Finding a target elastic constant C11 among crystals that contain lead

The task was to find a crystal with an elastic constant C11 of 247.28 GPa, within 8.00 GPa, among 11 crystals that contain lead. Calculations used PET-OMat-S in UPET 0.3.1, one crystal after another. Each candidate had a volume per atom from previous calculations. These values are listed below.

| candidate | structure | volume per atom (Å³) |
|---|---|---|
| RhPb | NiAs type | 21.3 |
| CdPbTe2 | P3m1 | 42.2 |
| ZrFe2PbO6 | R3 | 12.5 |
| Si4PbC5 | I-4m2 | 11.8 |
| Ge4SnPb | P3m1 | 29.2 |
| Be3PbSe2S2 | R3m | 19.6 |
| Cd2GePbAs4 | I-4 | 28.8 |
| ZnPbTe2 | R-3m | 29.3 |
| La3Pb | Cu3Au type | 32.8 |
| CdPbTe2 | R3m | 42.1 |
| Ti2MnPbO6 | R3 | 12.1 |

For crystals that contain lead, earlier data linked volume per atom and elastic constant C11. A larger volume per atom mostly came with a lower elastic constant C11. That guided which candidate we tried. First came RhPb. Its elastic constant C11 was 126.99 GPa. Too low. The next candidate needed a smaller volume per atom. Si4PbC5 had 11.8 Å³ and gave 403.60 GPa. We drew a straight line through the last two results. It reached the target at a volume per atom of about 17.2 Å³. The closest remaining candidate was Be3PbSe2S2 (19.6 Å³). It gave 106.09 GPa. From the last two results, a straight line pointed to a volume per atom near 15.9 Å³. We took ZrFe2PbO6, whose volume per atom was 12.5 Å³. It gave 245.84 GPa. That result lay within the tolerance. This was the crystal looked for, found after four runs.